The aim was to find the biaxial strain in the (100) plane for which In2Ni6BiSb (Pmm2) has a mean nearest-neighbour distance of 2.4750 Å, to a tolerance of 0.0010 Å. Calculations were carried out with PBEsol in VASP. Runs are available at -1, -0.5, 0, +0.5 and +1 % and at no other settings.

At 0 %, the initial run gave a value of 2.4891 Å. The next setting, -0.5 %, was selected on physical grounds: the value so far was too high, and stretching a crystal usually moves its atoms apart. This run gave 2.4822 Å.

The last two results, joined by a straight line, point to about -1.02 %. A calculation at the nearest available setting, -1 %, gave 2.4753 Å. With this value inside the tolerance, the search was concluded.